**Selecting a crystal by band gap from single layers that contain sulfur**

Which of 10 single layers that contain sulfur comes to a band gap of 1.569 eV, within 0.050 eV? Calculations with PBE+D3 in CP2K, made one candidate at a time, answer this.

For each candidate, the mean nearest-neighbour distance was already available from earlier calculations. These values are as follows.

```
candidate    mean nearest-neighbour distance (Å)
In2SeS                                     2.612
InBi3Te4SeS                                2.938
Bi3AsTe4SeS                                2.905
Ga2SeS                                     2.421
SnSeS                                      2.667
Bi2S3                                      2.805
Bi2S2O                                     2.528
Sb4Se5S                                    2.638
Al2SeS                                     2.392
Sb4Te3Se2S                                 2.920
```

The choice was guided by earlier results for single layers that contain sulfur, in which a larger mean nearest-neighbour distance mostly came with a smaller band gap. I began with InBi3Te4SeS, which gave 0.703 eV. With the result too low, a smaller mean nearest-neighbour distance was called for, and In2SeS (2.612 Å) came next, giving 1.583 eV. With this result inside the tolerance, this crystal is the one sought, found after two runs.